The target is a maximum gap near the Fermi level of 0.81 eV for AlGaCu2S4 (I-42m), to within 0.01 eV. The setting varied is share of Cu replaced by Zn, and each run uses PBEsol in the unnamed code. The data cover the settings 0, 6.25, 10 and 25 % and no others.

A first calculation at 10 % returns 0.78 eV.

Since one run cannot show the direction, a second is made at 25 % after this low value. It returns 0.56 eV.

The last two runs, joined by a straight line, point to roughly 8.0 %. 6.25 % is the closest setting available and yields 0.81 eV.

Here the result is close enough to 0.81 eV to fall within the tolerance, which ends the search.